Which of 11 crystals that contain indium has an effective electron mass of 0.24 mₑ, to within 0.01 mₑ? To answer this, the effective electron mass is calculated for one candidate at a time, with r2SCAN in VASP. Earlier calculations give the band gap for every candidate, as set out in the following table.

```
candidate      structure  band gap (eV)
AlGaIn2Sb4         I-42m          0.475
Sc2AlInSi4O14         C2          4.584
AlIn3N4             R-3m          1.283
LuAl4In3O12           R3          3.352
MgZnIn4O8          F-43m          2.206
In5AsP4            I-4m2          0.815
GaIn2AsP2             Cc          0.969
In2TeS2           I4_1md          1.991
Sc2GaInN4             Pm          1.992
AlInAs2               Cm          1.131
Al5InN6             P3m1          1.858
```

Among crystals that contain indium, a larger band gap has mostly gone together with a larger effective electron mass in earlier results, and this is used to choose among the candidates.

First, AlIn3N4 is calculated, giving 0.14 mₑ. Since the value falls short of the target, the next candidate should have a larger band gap. This is In2TeS2, at 1.991 eV, which yields 0.25 mₑ. This is the crystal that was sought, so the search stops after two runs.